This entry records a search over biaxial strain in the (010) plane for BN (Fmm2). The target is a band gap of 4.52 eV, within 0.02 eV, and each run is an HSE06@PBE calculation in GPAW. I used structures relaxed with rev-vdW-DF2 as input for these calculations. The available runs cover -3, -1.5, 0, +1.5 and +3 % and nothing in between.

Starting at -1.5 %, I obtain 4.71 eV.

The result lies above the target. I do not yet know which way to go, so I try +1.5 %, which gives 4.53 eV.

That is within the tolerance, so I ended the search here after two runs.